# Selection of a crystal by substitution energy from point defects in crystals that contain nitrogen

Among 12 point defects in crystals that contain nitrogen, a crystal with a substitution energy of 3.66 eV, within 0.30 eV, was sought. Candidates were calculated one after another with r2SCAN in VASP.

Before the search, the change in volume per atom of each candidate was known from earlier calculations. The values were these.

```
candidate,crystal structure,defect,change in volume (%)
Si3Sn3N8,C2,"Ga-doped, cell of 28 atoms",1.7
GaAl3N4,P3m1,"Ge-doped, cell of 32 atoms",1.1
ScAl5N6,C2/m,"S-doped, cell of 36 atoms",4.3
ZrTiCN,R3m,"B-doped, cell of 28 atoms",0.8
ZnN2O6,Pa-3,"Si-doped, cell of 36 atoms",4.1
Zr2HfTi2N5,Cm,"O-doped, cell of 30 atoms",0.1
LiNO3,R-3c,"Cl-doped, cell of 30 atoms",9.9
Sc5AlN6,C2/m,"Ti-doped, cell of 24 atoms",-2.0
Ti3CN2,P-3m1,"Sn-doped, cell of 24 atoms",2.9
HfTi3N4,R-3m,"O-doped, cell of 32 atoms",0.2
Nb2MoCN2,P-6m2,"In-doped, cell of 24 atoms",2.1
Zn3Si2GeN6,P31m,"Al-doped, cell of 36 atoms",0.3
```

In earlier results for point defects in crystals that contain nitrogen, those with a larger change in volume per atom had mostly shown a higher substitution energy. The candidates were selected on this basis.

The first candidate, Ga-doped Si3Sn3N8, gave a substitution energy of 2.24 eV.

A result that low called for a larger change in volume per atom. The next candidate, Sn-doped Ti3CN2, with a change in volume per atom of 2.9 %, gave 6.85 eV.

Following a straight line through the two latest results, the target lay at a change in volume per atom of about 2.1 %. In-doped Nb2MoCN2, at 2.1 %, was the nearest of those left and gave 3.69 eV.

This crystal was the one sought, and no further candidates were examined.